# Finding the share of Al replaced by B that gives AlN (wurtzite) its wanted Poisson's ratio

This search targets a Poisson's ratio of 0.2529, within 0.0020, for AlN (wurtzite). The variable is the share of Al replaced by B, and PBEsol calculations in VASP supply each value. Only the settings 0, 16.7, 66.7, 83.3 and 100 % enter the calculations, so the answer must come from among them.

The first run, at 83.3 %, gives 0.1809. The first value is too low, but the way up is not yet clear. A run at 66.7 % gives 0.2135. The last step helps but does not reach the target. Moving on to 0 % yields 0.2526. This is within the tolerance of the target value, so the search ends.